### Finding the share of Sn replaced by Ti at which SnO2 (I4_1/amd) reaches a target shear modulus

Target: a shear modulus of 42.81 GPa (tolerance 0.70 GPa) for SnO2 (I4_1/amd), to be reached by adjusting the share of Sn replaced by Ti. Method MACE-MPA-0, code MACE. No settings other than 0, 25, 75 and 100 % can be run.

The first run, at 100 %, gives 55.69 GPa. Because the first run sat at the edge of the range and its value was too high, the search can only move in one direction. 75 % is next and yields 51.79 GPa.

From the last two runs, a linear estimate gives roughly 17 %. The closest setting that can be used is 25 %. It yields 49.76 GPa. The change was in the right direction but too small. A run further on, at 0 %, yields 42.36 GPa. That meets the target of 42.81 GPa. Search complete.